# Finding a crystal with the right mean nearest-neighbour distance among crystals with the wurtzite structure

Among 8 crystals with the wurtzite structure, which one has a mean nearest-neighbour distance of 2.3786 Å, within 0.0200 Å? We calculate the mean nearest-neighbour distance one candidate at a time with AM05 in SIESTA 5.4.2. For every candidate the mean atomic mass is already known, and here it is:

| candidate | mean atomic mass (u) |
|---|---|
| InSb | 118.29 |
| CdSe | 95.69 |
| GaSb | 95.74 |
| CdTe | 120.00 |
| AlSb | 74.37 |
| CuI | 95.22 |
| GaAs | 72.32 |
| GaN | 41.87 |

Earlier results for crystals with the wurtzite structure show that a higher mean atomic mass mostly goes with a larger mean nearest-neighbour distance, and we use that to pick the next candidate.

1. The first candidate is InSb, with a mean nearest-neighbour distance of 2.8416 Å.
2. The value lies above the target. A crystal with a lower mean atomic mass should help, so AlSb (74.37 u) is next, giving 2.6789 Å.
3. The result is too high, so a crystal with a lower mean atomic mass comes next: GaN, with a mean atomic mass of 41.87 u. It gives 1.9532 Å.
4. The value is too low. The next choice is therefore GaAs, which has a higher mean atomic mass of 72.32 u, and its result is 2.4673 Å.

Let me sum up where we are. The rule behind the search, together with the results in hand, narrows the mean atomic mass of the crystal we need to the range from 41.87 u to 72.32 u. None of the remaining untried candidates sits inside it, so the search stops here. The closest value we saw was 2.4673 Å, and it belongs to GaAs.